The task is to find the pressure at which Si5Sn (Imm2) has a volume per atom of 21.95 Å³, to within 0.02 Å³. I use PBEsol in VASP for the runs. The available settings are 0, 0.5, 1 and 1.5 GPa. I cannot run the calculation at any other value.

I start at 0 GPa, which gives 22.07 Å³.

So far the result has been too high. Pressure lowers the volume per atom, which is why I chose 0.5 GPa for the next run. The result was 21.94 Å³.

That is within the tolerance, so the search stops here.